Calculations with PBEsol in the unnamed code were used to determine the biaxial strain in the (100) plane at which the band gap of MgTaNbO6 (P-42_1m) reaches 2.55 eV, within 0.01 eV. No settings other than -3, -1.5, 0, +1.5 and +3 % were considered in the calculations.

The first run, at 0 %, gives 2.45 eV.

The value is too low. Since one run does not show which way to go, a second run is made at -3 %. It gives 2.55 eV.

This value lies within the tolerance, so the search was concluded after two runs.